# Screening crystals that contain phosphorus for a target density

Which of 13 crystals that contain phosphorus reaches a density of 3.820 g/cm³, within 0.100 g/cm³? To answer this, I computed the density of one candidate at a time with LDA in CP2K 2026.2. The candidates and their known mean atomic masses are shown in the table below.

| candidate | mean atomic mass (u) |
|---|---|
| Ga5SbAs2P2 (Imm2) | 68 |
| AlGa2B3P3N3 (P-62m) | 28 |
| Si5GeP8 (Cc) | 33 |
| InP (NiAs type) | 73 |
| MgCdGe2P4 (I-4) | 51 |
| Ag2BiPO6 (R3) | 55 |
| SnP2 (P2_1/m) | 60 |
| Al6AsP5 (P-4m2) | 33 |
| Al3SbAsP (P3m1) | 51 |
| GaBP2 (P3m1) | 36 |
| ZrMoPCl (Pmm2) | 63 |
| In2PN (P-4m2) | 69 |
| Ga2Sb2As3P (R3m) | 80 |

Earlier results for crystals that contain phosphorus show that those with a higher mean atomic mass mostly have a higher density. I used this trend to guide the choice of candidates. I started the search with SnP2, whose density came out as 4.689 g/cm³. This is too high, so I turned to a crystal with a lower mean atomic mass: MgCdGe2P4, whose mean atomic mass is 51 u. It gave 3.919 g/cm³. This matches the target of 3.820 g/cm³ within the tolerance, so the search ended here after two runs.